Goal: a band gap of 1.39 eV ± 0.01 eV for AlGa3P4 (R3m), by varying the pressure. Calculations: PBE+D3(BJ), CP2K 2026.2. All structures had been relaxed with PBE first. The available settings are 0, 1.5, 3, 4.5 and 6 GPa, and no others.

At 0 GPa: 1.55 eV. With the extreme setting the value is too high, which leaves settings on one side only. 3 GPa comes next and gives 1.47 eV. A linear estimate puts the target at about 6.0 GPa, so 6 GPa is next and gives 1.40 eV. The result is close enough to 1.39 eV, so the search is complete after three runs.